Dependence of the Fermi velocity of TaB2 (P6/mmm) on biaxial strain in the (11-20) plane

The aim is to find the biaxial strain in the (11-20) plane for which TaB2 (P6/mmm) has a Fermi velocity of 9.09 ×10⁵ m/s, to within 0.02 ×10⁵ m/s. Calculations with r2SCAN, carried out in the unnamed code, serve this purpose. Results can be obtained at -3, -2, -1 and 0 %, and at no other settings.

An initial calculation at -3 % yields 9.50 ×10⁵ m/s.

The search began at the edge of the range of settings, where the computed value proved too high. All remaining candidates lie on a single side, and among them -1 % is examined next, with a result of 9.26 ×10⁵ m/s.

A straight line through the last two runs reaches the target at about +0.4 %. The nearest available setting is 0 %, which gives 9.10 ×10⁵ m/s.

This agrees with the target within the tolerance, so no further calculation is required.

For reference, the runs are tabulated below in the order of their execution.

| strain (%) | mean Fermi velocity (×10⁵ m/s) |
|---|---|
| -3 | 9.50 |
| -1 | 9.26 |
| 0 | 9.10 |